Calculations with WC in FLEUR were made, one candidate at a time, to find which of 9 elemental crystals had a basal-plane Drude plasma energy of 7.11 eV within 0.07 eV. These calculations used structures relaxed previously with PBEsol.

Values of the Fermi velocity from earlier calculations are given below for all candidates.

| candidate | structure | mean Fermi velocity (×10⁵ m/s) |
|---|---|---|
| Li | hcp | 7.7 |
| Zn | hcp | 14.6 |
| Re | hcp | 5.2 |
| Tc | hcp | 5.2 |
| Tl | hcp | 11.6 |
| Ru | hcp | 7.0 |
| Au | I4/mmm | 13.4 |
| In | I4/mmm | 15.2 |
| Os | hcp | 8.0 |

Among elemental crystals, earlier results had shown that the basal-plane Drude plasma energy was mostly higher where the Fermi velocity was higher. The candidates were picked with this in mind.

1. The first candidate was Au, with a basal-plane Drude plasma energy of 8.94 eV.
2. The value was above the target. A lower Fermi velocity was needed, and Os, at 8.0 ×10⁵ m/s, gave 8.10 eV.
3. Since the value exceeded the target, Re, with its lower Fermi velocity of 5.2 ×10⁵ m/s, was taken next, giving 7.15 eV.

Its result matched 7.11 eV within the tolerance, which made it the crystal looked for.